Films that contain arsenic screened for a prescribed electron affinity

An electron affinity of 3.74 eV, within 0.04 eV, is the target of this search among 13 films that contain arsenic. For each candidate, the electron affinity is obtained from a separate HSE06@PBE calculation in GPAW 26.7.0. These calculations were performed on structures that had already been relaxed at the PBEsol level.

Below, each candidate is listed with its band gap from earlier calculations.

| candidate | crystal structure | film | band gap (eV) |
|---|---|---|---|
| In3AsP2(100) | I-4m2 | 6.3 Å | 1.04 |
| Ga3InAs2P2(010) | Cm | 8.0 Å | 1.76 |
| Ga2InAs2P(100) | I-4m2 | 4.0 Å | 1.87 |
| AlAsN2O(010) | Cc | 5.8 Å | 3.21 |
| Mg2AsI(11-20) | R3m | 6.6 Å | 2.09 |
| AgAsO2(001) | C2 | 6.3 Å | 3.53 |
| NaLiAsPN4(100) | I-4 | 12.4 Å | 2.25 |
| AlAuAsBr(010) | Cc | 22.8 Å | 2.27 |
| Al3Ga2InAs6(010) | Cm | 18.3 Å | 1.50 |
| MgGeAs2(010) | Pna2_1 | 4.2 Å | 1.95 |
| Ga4SbAsP2(010) | Cm | 8.0 Å | 1.57 |
| GaAlAs2(11-20) | R3m | 8.0 Å | 1.67 |
| AlGaInAs3(010) | Imm2 | 8.2 Å | 1.62 |

For films that contain arsenic, it is known from earlier results that a larger band gap is mostly accompanied by a smaller electron affinity. This trend is used to select the next candidate.

A first calculation is made for Ga2InAs2P(100), yielding 3.50 eV. A smaller band gap is sought in the next candidate because the last result lies below the target. This leads to Al3Ga2InAs6(010), with 1.50 eV, which gives 3.99 eV. A linear estimate from the last two results places the target near a band gap of 1.69 eV. The closest remaining candidate is GaAlAs2(11-20), at 1.67 eV, which yields 3.85 eV. From the last two results, a linear estimate points to a band gap of roughly 1.80 eV. Among those left, Ga3InAs2P2(010) is closest with 1.76 eV. It returns 3.75 eV. This crystal is therefore accepted as the one looked for, and the search is concluded.